We seek the share of Se replaced by S at which MgSe (zinc blende) has a mean nearest-neighbour distance of 2.53 Å, to within 0.01 Å. The mean nearest-neighbour distance is calculated with PET-OMat-S using UPET 0.3.1. Consider only 0, 25, 50 and 100 %, since runs at any other setting are not possible here.

Start with 100 %. The result is 2.47 Å. The first value is too low, and it was obtained at an end of the range. Only one direction is left. Setting 25 % gives 2.53 Å. The tolerance is satisfied, and the search is complete.